Finding a wanted volume per atom among crystals that contain gallium

Target: a volume per atom of 11.2 Å³, within 0.7 Å³. The candidates are 17 crystals that contain gallium. Their volume per atom is calculated one by one with MACE-MPA-0+D3(BJ) in MACE. For all candidates, the mean atomic mass is known in advance. The values follow.

```json
[
  {"candidate": "GaPO4 (P3_121)", "mean atomic mass (u)": 27.45},
  {"candidate": "Ga3In3Sb4AsP (Cm)", "mean atomic mass (u)": 95.55},
  {"candidate": "GaIn3Te4 (P3m1)", "mean atomic mass (u)": 115.57},
  {"candidate": "AlGa2In3N6 (P1)", "mean atomic mass (u)": 49.58},
  {"candidate": "Ga3Te2Se (Cm)", "mean atomic mass (u)": 90.56},
  {"candidate": "Ga5In3TeSe7 (Cm)", "mean atomic mass (u)": 85.84},
  {"candidate": "Ga3Sb2As (Cmc2_1)", "mean atomic mass (u)": 87.94},
  {"candidate": "Al6GaInAs8 (P1)", "mean atomic mass (u)": 59.11},
  {"candidate": "GaInCu2S4 (I-4)", "mean atomic mass (u)": 54.98},
  {"candidate": "GaInSeS (P-6m2)", "mean atomic mass (u)": 73.89},
  {"candidate": "GaSb (wurtzite)", "mean atomic mass (u)": 95.74},
  {"candidate": "AlGa2As3 (I-4m2)", "mean atomic mass (u)": 65.20},
  {"candidate": "ScGaInN3 (P2_1/m)", "mean atomic mass (u)": 45.25},
  {"candidate": "Ga8Te2Se5S (Pm)", "mean atomic mass (u)": 77.49},
  {"candidate": "LiGaO2 (P4_12_12)", "mean atomic mass (u)": 27.17},
  {"candidate": "Y3GaO6 (Cmc2_1)", "mean atomic mass (u)": 43.24},
  {"candidate": "GaTlSeS (P3m1)", "mean atomic mass (u)": 96.28}
]
```

Among crystals that contain gallium, a higher mean atomic mass mostly goes with a larger volume per atom. Earlier results show this. The choice of candidate follows from it.

AlGa2In3N6 is calculated first. Its volume per atom is 13.2 Å³. Too high. The next pick is ScGaInN3, whose mean atomic mass is lower, at 45.25 u. The result is 11.1 Å³. That is the crystal looked for. No further candidates are needed.